A target minimum direct gap among crystals that contain gallium

Candidates: 14 crystals that contain gallium. Target minimum direct gap: 1.13 eV, within 0.08 eV. Method: LDA in SIESTA 5.4.2, one candidate at a time. The geometries are r2SCAN-relaxed.

For every candidate, the mean atomic mass is already known:

```
candidate          mean atomic mass (u)
Al7GaAs8 (P-4m2)                   53.6
GaIn2AsP2 (Cc)                     72.7
Ga7BAs8 (Pm)                       68.6
GaAl3N4 (Pmm2)                     25.8
AlGa6As5P2 (R3m)                   63.0
Ga2In5P7 (R3m)                     66.5
AlGaInP3 (P6_3mc)                  50.7
ZnAlGaSe4 (I-4)                    68.3
Ga4Br7 (R-3m)                      76.2
GaIn3Te2Se2 (C2)                  103.4
AlGa2Sb3 (Pm)                      88.6
Sc3AlGa2N6 (Cm)                    32.1
GaIn4P5 (Imm2)                     68.4
ScGaN2 (R-3m)                      35.7
```

The choice is guided by earlier results for crystals that contain gallium. There, a higher mean atomic mass usually means a smaller minimum direct gap.

Candidate one is Ga2In5P7. Result: 0.51 eV. The value lies below the target. A candidate with a lower mean atomic mass is needed. AlGaInP3, at 50.7 u, gives 0.92 eV. A straight line through the last two results points to a mean atomic mass of roughly 42.6 u. Among those left, ScGaN2 is nearest with 35.7 u. Its result is 1.14 eV. This is the crystal sought. The search ends after three runs.